## Finding the biaxial strain in the (111) plane that gives BN (zinc blende) a set volume per atom

Using PBE in CP2K, we searched for the biaxial strain in the (111) plane giving a volume per atom of 5.855 Å³ for BN (zinc blende), to within 0.010 Å³. Runs were possible only at -1, -0.5, 0, +0.5 and +1 %.

At 0 %, the first result was 5.968 Å³. The result so far was too high. It is known that stretching a crystal usually gives it more volume, so -0.5 % was chosen next and gave 5.913 Å³. A linear estimate from the last two runs put the target near -1.03 %, so we ran at -1 %, the closest setting available. It gave 5.858 Å³. This was within the tolerance, and the search ended after three runs.